# Selecting among crystals of four elements by bulk modulus

Which of 8 crystals of four elements has a bulk modulus of 88.10 GPa, within 6.00 GPa? We answer this by calculating the bulk modulus of one candidate after another with MACE-MPA-0 in MACE 0.3.16.

Earlier calculations provide the volume per atom of each candidate, listed as follows.

```
candidate    structure  volume per atom (Å³)
MnCo3Si3Pb          R3                 13.04
MnFeNi5Pt         Pmmm                 12.02
Al2Ga3InSb6       P3m1                 30.84
Mg2SiSnN4         Ama2                 12.68
NbV2BC2           P3m1                 10.05
TiTaNbRu9         P4mm                 14.79
HfSiN2O             Cc                 15.21
FeCo3Ni6Ru2         Cm                 11.62
```

Earlier results for crystals of four elements link a larger volume per atom to a lower bulk modulus in most cases, and the candidates are chosen accordingly.

TiTaNbRu9 is calculated first and gives a bulk modulus of 245.86 GPa.

Being above the target, the result calls for a larger volume per atom. The next candidate, Al2Ga3InSb6 at 30.84 Å³, gives 48.24 GPa.

The value is too low. We therefore turn to HfSiN2O, whose volume per atom is smaller at 15.21 Å³, and obtain 122.31 GPa.

No untried candidate has a volume per atom in the interval from 15.21 Å³ to 30.84 Å³, which is where the results and the search rule locate the wanted crystal. The search therefore stops here. The nearest result was that of HfSiN2O, 122.31 GPa.